Here the task is to pick, out of 8 crystals of space group R-3 that contain oxygen, one whose band gap is 2.8 eV, within 0.1 eV. Each candidate is run separately with LDA in ABINIT. All calculations start from structures already relaxed with r2SCAN. Below is the mean atomic mass of each candidate, which is known in advance.

| candidate | mean atomic mass (u) |
|---|---|
| MgSnO3 | 38.2 |
| SnPbO3 | 74.8 |
| RbSn2Sb3O12 | 48.9 |
| MgGeO3 | 29.0 |
| RbSn2P3O12 | 33.8 |
| BaSnO3 | 60.8 |
| CaSnO3 | 41.4 |
| MgTiO3 | 24.0 |

To pick the next candidate, it helps that earlier results for crystals of space group R-3 that contain oxygen show the band gap mostly falling as the mean atomic mass rises: a higher mean atomic mass tends to mean a smaller band gap.

Starting with RbSn2P3O12, the result is 3.7 eV.

With the last result too high, BaSnO3 follows (mean atomic mass 60.8 u, which is higher), and it gives 2.7 eV.

Close enough: this is the crystal that was wanted.